Our question concerns GaSe (R3m): which strain along [11-20] under uniaxial stress yields a minimum direct gap of 1.80 eV within 0.01 eV? We proceed by running HSE06+D3 calculations in VASP. Calculations are available only at 0, +0.5, +1 and +1.5 %, so the answer has to be one of these settings.

A first calculation at 0 % yields 1.89 eV.
Starting from the end of the range gave a value that was too high. That leaves settings on one side only. With +0.5 % the result is 1.85 eV.
The linear estimate from the last two runs is about +1.13 %. The nearest setting we can use is +1 %, giving 1.80 eV.
The result is therefore acceptable and no further runs are needed.